### Which strain along [100] under uniaxial stress gives Ga6Bi5Sb (Pmm2) the wanted volume per atom

The goal is to find the strain along [100] under uniaxial stress at which the volume per atom of Ga6Bi5Sb (Pmm2) comes to 31.251 Å³, give or take 0.010 Å³. The tool for this is PBEsol, run in GPAW 26.7.0. The calculations could be run only at 0, +0.8, +1.6 and +2.4 %.

A first run at +2.4 % returns 31.439 Å³.

The result is too high. Basic physics says that stretching a crystal usually gives it more volume. This makes +1.6 % the sensible next setting. It returns 31.347 Å³.

The last two runs define a straight line. It hits the target at roughly +0.77 %. At +0.8 %, the nearest setting, the value is 31.248 Å³.

The value at +0.8 % is 31.248 Å³, close enough to 31.251 Å³. The whole search needed three runs.